At which share of Cd replaced by Zn does the mean nearest-neighbour distance of Cd2TeSe (P-4m2) come to 2.717 Å, within 0.010 Å? This is determined here with r2SCAN calculations carried out in the unnamed plane-wave code. Runs can be carried out only at 0, 25, 50, 75 and 100 %, so the answer has to be found among these settings.

Starting at 100 %, the calculation returns 2.523 Å.

With the first run at an extreme setting and its value too low, all remaining choices lay on one side. Of these, 50 % was taken next. Its result was 2.582 Å.

Since the target has not yet been reached but the direction is correct, the next calculation goes further, to 0 %, and gives 2.717 Å.

The result of 2.717 Å at 0 % is within the tolerance, and 0 % is taken as the answer. In all, three runs were needed.